This search looks for a density of states near the Fermi level of 0.830 states/eV per atom, within 0.020 states/eV per atom, among 9 crystals that contain fluorine. Each candidate is calculated in turn, using LDA in GPAW 26.7.0. Structure relaxation was done with r2SCAN prior to the calculations listed here.

Each candidate's mean atomic mass is already known. It is listed below.

```
candidate	structure	mean atomic mass (u)
Cs2SBrF6	Fm-3m	49.2
Cs2TeBrF6	Fm-3m	58.7
BaCuF3	cubic perovskite	51.6
K2PbClF6	Fm-3m	43.5
ZrCoF6	Fm-3m	33.0
NaHgF2	R-3m	65.4
Cs2SeBrF6	Fm-3m	53.9
ZrCuF6	Fm-3m	33.6
Ag3SF2	Immm	65.6
```

In earlier results for crystals that contain fluorine, the mean atomic mass and the density of states near the Fermi level mostly move in opposite directions. A higher mean atomic mass points to a lower density of states near the Fermi level. This guides the search.

Candidate 1 is Ag3SF2, with a result of 0.305 states/eV per atom. This falls short. The next candidate, K2PbClF6, has a lower mean atomic mass of 43.5 u. Its result is 0.826 states/eV per atom. This crystal meets the target of 0.830 states/eV per atom. The search ends here.